### Which biaxial strain in the (001) plane gives SrO (rock salt) the wanted minimum direct gap

At which biaxial strain in the (001) plane does the minimum direct gap of SrO (rock salt) reach 4.934 eV, within 0.010 eV? This is answered with HSE06@PBE calculations in GPAW. Relaxation of the structures had been done with PBEsol in advance. Calculations can be carried out only at the following settings: -3, -2, -1 and 0 %.

The first run, at 0 %, gives 5.082 eV. With the first run at the end of the available range and its result too high, all remaining candidates lie on one side. −1 % is tried next and gives 5.024 eV. Using a straight line through the last two runs, the estimate is about −2.6 %. The nearest setting, −3 %, yields 4.892 eV. From a linear estimate through the last two runs, the target lies near −2.4 %. The run at −2 %, the closest available, gives 4.960 eV. Between the neighbouring settings −3 % and −2 % lies the target of 4.934 eV, but neither result is within the tolerance. The nearest result belongs to −2 %, at 4.960 eV. Interpolating linearly between the two gives about −2.4 % as the point where the target would be reached.

Listed in the following table are all runs, in the order they were made.

| strain (%) | minimum direct gap (eV) |
|---|---|
| 0 | 5.082 |
| −1 | 5.024 |
| −3 | 4.892 |
| −2 | 4.960 |